This page follows a search among 14 crystals that contain caesium for an elastic constant C13 of 10.01 GPa, within 0.70 GPa. Each candidate gets its own PBEsol calculation in the unnamed plane-wave code. The following table gives the volume per atom of the candidates, taken from earlier calculations.

| candidate | volume per atom (Å³) |
|---|---|
| Cs4GeSnCl12 (R-3m) | 30.25 |
| CsInS2 (I4/mcm) | 29.25 |
| Cs4ZrHfI12 (R-3m) | 42.59 |
| Cs5RbCl6 (P-3m1) | 39.97 |
| Cs5AgTe3 (P-62m) | 52.33 |
| Cs6BrCl3O (R-3c) | 38.24 |
| Cs5RbI6 (P-3m1) | 54.45 |
| Cs2Pb2O3 (R-3m) | 26.74 |
| CsCr2P2 (I4/mmm) | 22.26 |
| Cs6Br3ClO (R-3c) | 40.54 |
| Cs5RbF6 (P-3m1) | 25.64 |
| ThCs2F6 (P-62m) | 18.91 |
| Cs2PdC2 (P-3m1) | 28.28 |
| CsAgO (I4/mmm) | 26.27 |

For crystals that contain caesium, earlier results link a larger volume per atom to a lower elastic constant C13 in most cases, and we pick candidates accordingly.

Our first calculation, for Cs6BrCl3O, yields 6.59 GPa. The value falls short, and CsInS2 (volume per atom 29.25 Å³, which is smaller) comes next, giving 7.49 GPa. Too low, so we pick Cs5RbF6, with a smaller volume per atom of 25.64 Å³, and get 20.56 GPa. A straight line through the last two results puts the target at a volume per atom of about 28.55 Å³. Of the crystals left, Cs2PdC2 comes nearest, with 28.28 Å³. It gives 10.17 GPa. This crystal meets the target of 10.01 GPa, so the search ends after four runs.